The question is which of 12 crystals that contain germanium has a mean nearest-neighbour distance of 2.553 Å, within 0.030 Å. The mean nearest-neighbour distance is calculated with MACE-MPA-0 in MACE, one candidate at a time. Each candidate's mean atomic mass is known beforehand and listed here.

\begin{tabular}{lrr}
\hline
candidate & structure & mean atomic mass (u) \\
\hline
Si2Ge5Sn2Pb & C2 & 86.39 \\
Cr3Ge & P6\_3/mmc & 57.15 \\
BeCoNiGe & F-43m & 49.82 \\
GeSe2O6 & P2\_1/c & 36.29 \\
ZnNi6Ge & P4/mmm & 61.27 \\
CdCoNiGe & P4mm & 75.67 \\
Si6GeSn2C3 & Cm & 42.88 \\
Cu4Hg2GePbSe2S6 & Cm & 80.34 \\
PtIr3Si2Ge2 & Pm & 121.65 \\
Ge2Sn & P3m1 & 87.99 \\
Ge2TeSe & R3m & 87.96 \\
HfSiGeSnO8 & Imm2 & 43.83 \\
\hline
\end{tabular}

Among crystals that contain germanium, a higher mean atomic mass has mostly gone with a larger mean nearest-neighbour distance in earlier results. That guided the choice here. For ZnNi6Ge, the first candidate, the result is 2.518 Å. Since the value is too low, the next choice is CdCoNiGe, whose mean atomic mass is higher at 75.67 u. The result is 2.532 Å. This is the crystal in question. The search is finished after two runs.